This problem asks for the pressure that brings the mean nearest-neighbour distance of TiNbC2 (P4/mmm) to 2.2001 Å, within 0.0006 Å. Each run is a PBE calculation in GPAW. The settings for which runs can be made are limited to 0, 1.5, 3 and 4.5 GPa. Values between or beyond these cannot be calculated.

At 0 GPa, the first calculation yields 2.2038 Å. The current value is too high. It is known that pressure usually brings the atoms closer together, so the search continues with 3 GPa, which yields 2.1961 Å. Taking the last two runs and assuming a straight line, the target is expected near 1.4 GPa. The nearest possible setting is 1.5 GPa, and it gives 2.1999 Å. The result agrees with the target of 2.2001 Å within the tolerance, so the search is complete after three runs.